This search looks for the biaxial strain in the (001) plane that gives NaAg3I4 (P-43m) an in-plane stress of 0.11 GPa, allowing 0.01 GPa. All runs are done in UPET with PET-MAD-S 1.6. The settings at which a run can be performed are -1.5, -0.75, +0.75 and +1.5 %, and no intermediate values are available.

The first run, at +0.75 %, gives 0.07 GPa. +1.5 % is chosen next because the value so far is too low and more stretching needs more tensile stress. It gives 0.11 GPa. This is within the tolerance of the target, and the search stops after two runs.